# The ionisation energy of films that contain titanium and the search for a given value

Among 12 films that contain titanium, I looked for one with an ionisation energy of 7.5 eV, within 0.1 eV, calculating the ionisation energy with PBE in CP2K for one candidate at a time.

From earlier calculations, the band gap of every candidate is already known. The values are as follows.

| candidate | crystal structure | film | band gap (eV) |
|---|---|---|---|
| CaTi2O5(010) | Pmmn | 17.6 Å | 2.72 |
| Hf3Ti2O10(001) | – | 8 Å, Ti at the surface | 2.09 |
| HfTiO4(010) | P2_1/m | 7.3 Å | 3.43 |
| Sr2HfTiO6(100) | I4/m | 8.5 Å | 2.90 |
| TiSiC2(11-20) | P3m1 | 9.7 Å | 0.95 |
| MgTiO3(0001) | R-3 | 9.4 Å | 2.44 |
| KTiS2(11-20) | R-3m | 3.7 Å | 0.42 |
| Sr2TiSnO6(100) | I4/m | 8.5 Å | 2.27 |
| TiPdSi2(010) | Pmc2_1 | 4.8 Å | 0.24 |
| Ti3Se4(0001) | P6_3/m | 5.3 Å | 0.20 |
| TiSnS4(110) | Imma | 10.2 Å | 0.79 |
| TiO2(110) | I4_1/amd | 12.0 Å | 2.18 |

In earlier results for films that contain titanium, the band gaps and ionisation energies mostly rise together, a larger band gap going with a higher ionisation energy. I used this when choosing among the candidates. The first calculation, for Sr2HfTiO6(100), gave 6.0 eV. As the value was too low, I moved to HfTiO4(010), whose band gap of 3.43 eV is larger. It gave 7.5 eV. The search can stop here, as this crystal matches the target value, 7.5 eV.